We ask at which strain along [110] under uniaxial stress the volume per atom of SrWO4 (I4_1/a) reaches 15.23 Å³, within 0.02 Å³, and answer this with PET-OMat-S calculations in UPET. Runs are available at -3, -1.5, 0, +1.5 and +3 % and at no other settings.

A first run at +3 % returns 15.49 Å³. The value so far is too high. Since stretching a crystal usually gives it more volume, the next run moved to +1.5 %, which gave 15.41 Å³. A straight line through the last two runs reaches the target at about -1.9 %. The nearest available setting is -1.5 %, which gives 15.24 Å³. That result lies within the tolerance, and no further runs were needed. The search took three runs in total.

The runs are gathered below, in the same order in which they were performed.

| strain (%) | volume per atom (Å³) |
|---|---|
| 3 | 15.49 |
| 1.5 | 15.41 |
| -1.5 | 15.24 |